Suppose we need TaCo3 (Cu3Au type) with a density of states near the Fermi level of 1.840 states/eV per atom, within 0.020 states/eV per atom. Which thickness of a film with (111) faces achieves this? Calculations with LDA in VASP 6.6.1 will tell. Structural relaxation was not part of these runs: it had been done before with PBEsol. Calculations are available only at the following settings: 4.1, 6.2, 8.3 and 10.4 Å.

The first run, at 10.4 Å, gives 1.448 states/eV per atom. Since the opening run sat at an end of the available settings and fell short of the target, the search can move in one direction only. The next candidate is 6.2 Å, which yields 1.827 states/eV per atom. Since this result is within the tolerance of the target, no further run is needed.